For Al2O3 (R-3), we look for the biaxial strain in the (0001) plane that brings the birefringence to -0.0232, allowing a deviation of 0.0020, and we do so by running PBE calculations in VASP. The calculations, however, can be carried out only at -4.5, -3, -1.5 and 0 %, so any answer has to come from among these settings.

Our first run is made at 0 % and returns -0.0433. A value that is too low at an end of the range tells us which way to go, since settings exist on one side only. The next step is -1.5 %, and this run gives -0.0310. Fitting a straight line to the last two points, we expect the target at about -2.5 %, so the next run is at -3 %, the nearest available setting. It yields -0.0188. Between the neighbouring settings -3 % and -1.5 % the result passes through the target of -0.0232, but neither of them lands within the tolerance. The best we can offer is -3 %, at -0.0188. A straight line through the two results suggests that the target corresponds to roughly -2.5 %.